At which strain along [111] under uniaxial stress does the band gap of GaN (zinc blende) come to 1.672 eV, within 0.005 eV? We answered this with PBEsol calculations in ABINIT. Only 0, +0.5, +1 and +1.5 % are available as settings for the runs.

The run at 0 % gives 1.706 eV. The first run, at one end of the range of settings, gave a value above the target. All remaining settings lay on one side of it. We therefore ran +0.5 % next, which gave 1.671 eV. The search stops here, since the result matches 1.672 eV within the tolerance. From interpolation between the runs, we estimate that 1.672 eV is met exactly at about +0.486 %.